Calculations with PBEsol in VASP are used to find the share of As replaced by P at which ScAs (rock salt) has a volume per atom of 18.1 Å³, to within 0.1 Å³. Calculations are available for 0, 25, 50, 75 and 100 % only.

Starting at 25 %, a value of 19.4 Å³ is obtained. Too high a value is obtained, so a second run is made at 0 % to establish the direction. The result is 19.9 Å³.

A linear estimate from the last two runs places the target at about 90 %, so the nearest available setting, 100 %, is used. It gives 18.1 Å³. The target of 18.1 Å³ is met within the tolerance, and the search is stopped.